The aim is to find, among 12 crystals that contain molybdenum, a crystal whose density of states at the Fermi level is 0.256 states/eV per atom to within 0.040 states/eV per atom. Candidates were calculated one after another using PBE in VASP 6.6.1.

For each candidate, the mean nearest-neighbour distance has already been calculated. These values are collected below.

| candidate | structure | mean nearest-neighbour distance (Å) |
|---|---|---|
| TiMo | CsCl type | 2.739 |
| NbMoO4 | Cmmm | 2.009 |
| Ti3Mo3SiGe2 | P-62m | 2.573 |
| WMoO6 | P4/mmm | 1.912 |
| TaMoCN | P3m1 | 2.201 |
| Nb2NiWMo4 | P4/mmm | 2.738 |
| TiMo | R-3m | 2.695 |
| TiNbMo2 | Heusler | 2.768 |
| Al2Mo4CO | P-3m1 | 2.337 |
| Rb2MoCl6 | Fm-3m | 2.669 |
| NbAlMo2 | Heusler | 2.754 |
| TiMo | Cmmm | 2.674 |

The selection is guided by earlier results for crystals that contain molybdenum: in these, a larger mean nearest-neighbour distance mostly goes with a higher density of states at the Fermi level.

For Rb2MoCl6, the first candidate, the calculated density of states at the Fermi level is 0.946 states/eV per atom.

The next candidate is TaMoCN, selected for its smaller mean nearest-neighbour distance of 2.201 Å, since the previous value was too high. Its result is 0.248 states/eV per atom.

This crystal meets the target within the tolerance and is the one sought.